### Finding the biaxial strain in the (100) plane that gives ZnGeN2 (Pna2_1) the density we want

To find the biaxial strain in the (100) plane at which the density of ZnGeN2 (Pna2_1) comes to 5.818 g/cm³ (within 0.008 g/cm³), I did a series of PBE calculations with CP2K. Only -1.5, -1, -0.5 and 0 % are available as settings for these runs.

I started at 0 %, which gave 5.803 g/cm³. With the current value too low, and given that stretching a crystal usually lowers its density, the sensible next step was -0.5 %. It produced 5.844 g/cm³. Neither of the adjacent settings -0.5 % and 0 % gets within the tolerance, although 5.818 g/cm³ lies between what they give. The best of them is 0 %, with 5.803 g/cm³. By linear interpolation the target would be reached at about -0.18 %, which is not one of the available settings.